At which biaxial strain in the (0001) plane does AlGaSbAs (R3m) attain a density of 4.413 g/cm³, within a tolerance of 0.010 g/cm³? Calculations with PBE in VASP 6.6.1 are used to answer this. Runs can be carried out at -2, -1, 0, +1 and +2 % only.

Starting at +1 %, the value obtained is 4.439 g/cm³. At this stage the result is too high. It is known that stretching a crystal usually lowers its density. The search therefore moves to +2 %, where the calculated value is 4.373 g/cm³. No available setting reproduces 4.413 g/cm³ within the tolerance. The neighbouring settings +1 % and +2 % bracket the target, and the better of them, +1 %, gives 4.439 g/cm³. A straight line through both results reaches the target at approximately +1.4 %.